The aim is to find the biaxial strain in the (0001) plane at which AlWN2 (P3m1) has a Fermi velocity of 2.43 ×10⁵ m/s, within 0.01 ×10⁵ m/s. The Fermi velocity is calculated with PBE in GPAW. Before these calculations, all structures had been relaxed with r2SCAN. Calculations are available only at -1.2, 0, +1.2 and +2.4 %.

At -1.2 %, the first run yields 2.46 ×10⁵ m/s. The value from the first run, at the end of the range, is too high. The search therefore continues on the one remaining side with +1.2 %, which yields 2.40 ×10⁵ m/s. A straight line through the two latest runs meets the target at roughly 0.0 %. The next run is therefore at 0 %, the nearest available setting, giving 2.43 ×10⁵ m/s. This meets the target of 2.43 ×10⁵ m/s within the tolerance, and no further runs are needed.